Calculations with PBEsol in Quantum ESPRESSO are used to find, among 13 crystals that contain tungsten, a crystal with a Grüneisen parameter of 1.143, within 0.009. The candidates are treated one at a time.

The following table lists the formation energy of the candidates, taken from earlier calculations.

| candidate | structure | formation energy (eV/atom) |
|---|---|---|
| WC | WC type | -0.235 |
| KW3 | Fm-3m | 1.745 |
| TaW | CsCl type | -0.100 |
| SrWO4 | I4_1/a | -2.703 |
| TaNbW2 | P4/mmm | -0.075 |
| NbWMo2 | Heusler | -0.111 |
| NbW3 | Fm-3m | -0.071 |
| Ta7W | Im-3m | -0.012 |
| WMo | Cmmm | -0.004 |
| Al5W | P6_322 | -0.162 |
| NbW | CsCl type | -0.051 |
| WMo | CsCl type | -0.015 |
| TaW2 | I4/mmm | -0.117 |

Earlier results for crystals that contain tungsten show that those with a higher formation energy mostly also have a larger Grüneisen parameter. This tendency guides the choice of candidates here.

The calculation for TaW2, taken first, gives 1.633.

To lower the result, a candidate with a lower formation energy is selected, namely SrWO4 (-2.703 eV/atom). It yields 1.140.

The result matches the target of 1.143 within the tolerance, so this crystal is identified as the one sought.